This section determines the pressure at which LiV4BiO12 (P-1) has a density of 4.887 g/cm³, to within 0.020 g/cm³, using r2SCAN calculations in VASP 6.6.1. I could run the calculations only at the following settings: 0, 2.5, 5, 7.5 and 10 GPa.

The first run, at 0 GPa, gave 4.758 g/cm³. The last result was too low, and because pressure raises the density, the following run used 5 GPa. It returned 5.012 g/cm³.

A straight line through the last two runs reaches the target at about 2.5 GPa. The nearest available setting is 2.5 GPa, and it gave 4.895 g/cm³. Since this value lies within the tolerance, no further runs were needed, and the search took three runs in total.